# The shear modulus of crystals of four elements and the choice of a candidate

The search is for a crystal among 12 crystals of four elements whose shear modulus is 21.7 GPa, within 4.0 GPa. Candidates are calculated one at a time with r2SCAN+D3(BJ)-ATM in the unnamed plane-wave code.

From earlier calculations, the mean nearest-neighbour distances of the candidates are as follows.

| candidate | structure | mean nearest-neighbour distance (Å) |
|---|---|---|
| MgZnAl4O8 | F-43m | 1.914 |
| BaLi2GeSe4 | I-42m | 2.542 |
| MgCdSeS | P3m1 | 2.522 |
| WMoSe2S2 | P-6m2 | 2.466 |
| KBa4Bi3O | I4/mcm | 2.907 |
| Ba2ZrHfO6 | P4/mmm | 2.261 |
| NbReMoS6 | Cm | 2.399 |
| GaIn3SbAs3 | Amm2 | 2.602 |
| SrCaHf2O6 | Cmmm | 2.161 |
| AlGaAsP | I2_12_12_1 | 2.384 |
| Ga3InTe2Se2 | P3m1 | 2.560 |
| LaTaGe2O8 | I-4m2 | 1.836 |

Since earlier results for crystals of four elements mostly pair a larger mean nearest-neighbour distance with a lower shear modulus, the candidates are chosen accordingly.

1. The search starts with WMoSe2S2, which gives 37.0 GPa.
2. To bring the value down, a crystal with a larger mean nearest-neighbour distance is needed. GaIn3SbAs3, with 2.602 Å, gives 28.3 GPa.
3. Too high a result calls for a larger mean nearest-neighbour distance. The choice falls on KBa4Bi3O, whose mean nearest-neighbour distance is 2.907 Å, and it gives 17.8 GPa.

After three runs, KBa4Bi3O is found to meet the target, with 17.8 GPa.